**Matching a target ionisation energy within a set of films that contain arsenic**

Among 9 films that contain arsenic, we look for one whose ionisation energy comes to 5.104 eV, with a tolerance of 0.070 eV. We compute the ionisation energy candidate by candidate, using optB88-vdW in CP2K. We first relax all structures with r2SCAN and then carry out the calculations on them. The table below lists the band gap for each candidate, taken from earlier calculations.

| candidate | crystal structure | film | band gap (eV) |
|---|---|---|---|
| AlGa3As2P2(010) | Cm | 3.9 Å | 1.853 |
| Sr2Au2AsP(11-20) | P-6m2 | 8.8 Å | 0.416 |
| GaInAs2(11-20) | R3m | 8.3 Å | 0.941 |
| Al4GaAs5(010) | Cm | 6.0 Å | 0.482 |
| BaAgAs(11-20) | P6_3/mmc | 9.0 Å | 0.349 |
| Ga5AsP3N(100) | Imm2 | 7.5 Å | 0.454 |
| Al2GaAsP2(11-20) | P3m1 | 3.9 Å | 2.142 |
| CdSnAs2(11-20) | R-3m | 4.0 Å | 1.257 |
| AlGa2SbAs2(100) | I-4m2 | 4.1 Å | 1.059 |

Earlier results for films that contain arsenic show that those with a larger band gap mostly have a higher ionisation energy. I use this to guide the choice.

Our first calculation treats Al4GaAs5(010) and gives an ionisation energy of 5.519 eV.

With the result above the target, we turn to a smaller band gap. The candidate BaAgAs(11-20) has a band gap of 0.349 eV and gives 3.503 eV.

Drawing a straight line through the last two points, we find the target at a band gap of roughly 0.455 eV. We choose Ga5AsP3N(100), whose band gap of 0.454 eV lies closest, and obtain 5.147 eV.

The search stops here, after three runs, because this crystal meets the target closely enough.